### Identifying one of the crystals of space group Pmma that contain tungsten with a specified density of states near the Fermi level

This entry records a search among 10 crystals of space group Pmma that contain tungsten for one with a density of states near the Fermi level of 1.05 states/eV per atom, to within 0.02 states/eV per atom. Candidates are calculated one after another using PBEsol in VASP 6.6.1.

The candidates and their volume per atom, as obtained in earlier calculations, are as follows.

```json
[
  {"candidate": "NbWCO", "volume per atom (Å³)": 10.891},
  {"candidate": "RuW", "volume per atom (Å³)": 14.563},
  {"candidate": "WMo3", "volume per atom (Å³)": 15.453},
  {"candidate": "NbWCN", "volume per atom (Å³)": 10.328},
  {"candidate": "RhW", "volume per atom (Å³)": 14.454},
  {"candidate": "IrW", "volume per atom (Å³)": 14.747},
  {"candidate": "CoW", "volume per atom (Å³)": 12.699},
  {"candidate": "Nb3W", "volume per atom (Å³)": 16.940},
  {"candidate": "WGe", "volume per atom (Å³)": 14.929},
  {"candidate": "Re3W", "volume per atom (Å³)": 14.972}
]
```

Previous results for crystals of space group Pmma that contain tungsten point to a common tendency, namely that a larger volume per atom mostly accompanies a higher density of states near the Fermi level. This informs the choice. First, IrW was calculated, giving 0.60 states/eV per atom. The value lies below the target. The next calculation was for Nb3W, which has a larger volume per atom (16.940 Å³), and the result was 1.05 states/eV per atom. This identifies the crystal in question, and no further candidates were examined.